At which biaxial strain in the (100) plane does the volume per atom of ZrCu (Cm) come to 17.538 Å³, within 0.020 Å³? This is determined from PBE calculations carried out in VASP. Calculations can be carried out only at -2, -1, 0, +1 and +2 %.

Starting at 0 %, the calculation returns 17.621 Å³.

The current value is too high. It is known that stretching a crystal usually gives it more volume. The search therefore moves to -2 %, which yields 17.464 Å³.

The straight line through the two most recent results meets the target at roughly -1.1 %. At -1 %, the nearest setting that can be used, the calculation gives 17.549 Å³.

The target, 17.538 Å³, is thus reached within the tolerance after three runs.